Target: shear modulus of 22.0 GPa (tolerance 5.0 GPa). Candidates: 11 crystals of three elements. Method: PET-OMat-S, UPET 0.3.1, one candidate per run. Table: volume per atom per candidate, from earlier calculations.

```json
[
  {"candidate": "Fe6GeAs", "structure": "R-3m", "volume per atom (Å³)": 11.60},
  {"candidate": "TiMoSi", "structure": "P-62m", "volume per atom (Å³)": 15.16},
  {"candidate": "ZnSnN2", "structure": "P-4m2", "volume per atom (Å³)": 13.91},
  {"candidate": "Sc4GaPt3", "structure": "R-3m", "volume per atom (Å³)": 18.33},
  {"candidate": "Ta5AlC6", "structure": "P-3m1", "volume per atom (Å³)": 11.03},
  {"candidate": "Ga3Sb2P", "structure": "Imm2", "volume per atom (Å³)": 26.66},
  {"candidate": "Zn3CdSe4", "structure": "P-4m2", "volume per atom (Å³)": 25.09},
  {"candidate": "Si14GeSn", "structure": "Cm", "volume per atom (Å³)": 21.42},
  {"candidate": "Re2MoO9", "structure": "Cmmm", "volume per atom (Å³)": 15.06},
  {"candidate": "Si5SnC6", "structure": "P31m", "volume per atom (Å³)": 11.33},
  {"candidate": "CuAuSb2", "structure": "P-3m1", "volume per atom (Å³)": 22.07}
]
```

Earlier results for crystals of three elements show that those with a larger volume per atom mostly have a lower shear modulus. This guides the choice of candidates.

1. Candidate 1: Sc4GaPt3, result 30.0 GPa.
2. The result exceeds the target. The next choice, Si14GeSn, has a larger volume per atom of 21.42 Å³ and gives 54.1 GPa.
3. The result for Si14GeSn moved away from the target, contrary to the rule of thumb. Volume per atom is therefore not the only factor. Since the value is above the target, Zn3CdSe4 is chosen for its larger volume per atom (25.09 Å³). Result: 23.8 GPa.

With 23.8 GPa, Zn3CdSe4 meets the target of 22.0 GPa after three runs.